Identification of a crystal with a specified density among crystals that contain silicon

Among 11 crystals that contain silicon, one with a density of 3.756 g/cm³, within 0.100 g/cm³, is sought. The density is calculated for one candidate at a time at the PBE level with VASP 6.6.1. The table below lists the previously known mean atomic mass of each candidate.

\begin{tabular}{lrr}
\hline
candidate & structure & mean atomic mass (u) \\
\hline
Zr2Si2C & Pm & 50.1 \\
Si2F3 & R-3m & 22.6 \\
SrSi4 & Cmmm & 40.0 \\
ScSi2 & P6/mmm & 33.7 \\
LiSiC & Cmcm & 15.7 \\
Si4Ge & P-1 & 37.0 \\
SiBN2 & P4/mmm & 16.7 \\
Si3Sn2 & P-3m1 & 64.3 \\
Si2As & P4/mbm & 43.7 \\
ZrSi3 & P6/mmm & 43.9 \\
TaSi2 & P6/mmm & 79.0 \\
\hline
\end{tabular}

The choice of candidates is guided by earlier results for crystals that contain silicon, in which those with a higher mean atomic mass mostly show a higher density.

For ZrSi3, chosen as the starting candidate, the density is found to be 4.564 g/cm³. A lower mean atomic mass is sought next because the value is too high, and ScSi2, with a mean atomic mass of 33.7 u, gives 3.306 g/cm³. The target is estimated at a mean atomic mass of about 37.3 u by a straight line through the last two points, and Si4Ge, with 37.0 u, is the closest remaining choice. It gives 3.792 g/cm³. With this value, the target of 3.756 g/cm³ is reached, and this crystal was taken as the answer after three runs.